Target: a longitudinal speed of sound of 7.894 km/s, within 0.090 km/s. Candidates: 12 crystals that contain carbon. Method: PBEsol in the unnamed plane-wave code, one candidate per run.

We already know the mean atomic mass of all candidates. The table shows it.

```
candidate  structure  mean atomic mass (u)
ZrNb2CN2      I4/mmm                  52.8
TiTaSiC3        Imm2                  48.8
NbC        NiAs type                  52.5
Ti2VC3          Immm                  30.5
TaNb4C2N3      P-6m2                  61.9
TiNb4CN4        P3m1                  48.8
TiTaNb2C4       P2/m                  57.8
HfTa3C4        Pm-3m                  96.2
In2Ni6C        Fm-3m                  66.0
V3WSi2C2        P3m1                  52.1
YHfC2           R-3m                  72.9
ZrAlCN           R3m                  36.1
```

For crystals that contain carbon, mean atomic mass and longitudinal speed of sound mostly move in opposite directions in earlier results. A higher mean atomic mass therefore suggests a lower longitudinal speed of sound.

We start with In2Ni6C. It gives 5.260 km/s. Since this is too low, a crystal with a lower mean atomic mass is taken next: Ti2VC3, with a mean atomic mass of 30.5 u, which gives 10.309 km/s. Since the value is too high, we try TaNb4C2N3. Its mean atomic mass of 61.9 u is higher. The result is 7.816 km/s. It meets the target within the tolerance. The search ends after three runs.